Control of the Young's modulus of ZnS (zinc blende) by way of the share of S replaced by O

The aim is to find the share of S replaced by O at which ZnS (zinc blende) has a Young's modulus of 90 GPa, to within 1 GPa. Each run uses PBEsol in VASP 6.6.1. Results can be obtained at 0, 25, 50, 75 and 100 %, but not at intermediate settings.

At 100 %, the starting point, the result is 107 GPa. A value too high at the extreme setting leaves settings on one side only. Of these, 50 % comes next. Its result is 94 GPa. A linear estimate from the last two results puts the target near 35 %. The closest setting available, 25 %, gives 93 GPa. The last step went the right way but not far enough. The next run, at 0 %, gives 90 GPa. The search ends here, after four runs. The result is within the tolerance.